Using PBEsol in Quantum ESPRESSO 7.5, runs at several settings of biaxial strain in the (001) plane are made until the mean nearest-neighbour distance of AlSb (zinc blende) lies within 0.0030 Å of 2.6740 Å. The setting must be one of -1.5, 0, +1.5 and +3 %, as no other runs are possible.

To begin, +3 % is tried, giving 2.6924 Å.

Here the value is too high. It is known that stretching a crystal usually moves its atoms apart, so +1.5 % is chosen next. The run gives 2.6789 Å.

Right direction, too short a step: 0 % is tried next and gives 2.6654 Å.

The target of 2.6740 Å lies between the results for 0 % and +1.5 %, which are neighbouring settings, but neither result is within the tolerance. The closest is +1.5 %, with 2.6789 Å. A straight line between the two results reaches the target at about +1.0 %.